### Finding the share of Cd replaced by Hg that gives CdS (rock salt) a chosen volume per atom

At which share of Cd replaced by Hg does the volume per atom of CdS (rock salt) reach 20.298 Å³, within 0.030 Å³? This section answers the question with WC calculations in Quantum ESPRESSO 7.5. The runs can only be made at the following settings: 0, 25, 50, 75 and 100 %.

As a starting point, we take 25 %. The result is 19.981 Å³. The result lies too low. One point alone does not show the trend, so we add a run at 50 %, which yields 20.142 Å³. From the last two runs, a linear estimate gives about 74 %. The run at 75 %, the nearest setting available, yields 20.288 Å³. With this result close enough to 20.298 Å³, the search ends after three runs.

The following table shows each of the runs described above, in chronological order.

| share replaced (%) | volume per atom (Å³) |
|---|---|
| 25 | 19.981 |
| 50 | 20.142 |
| 75 | 20.288 |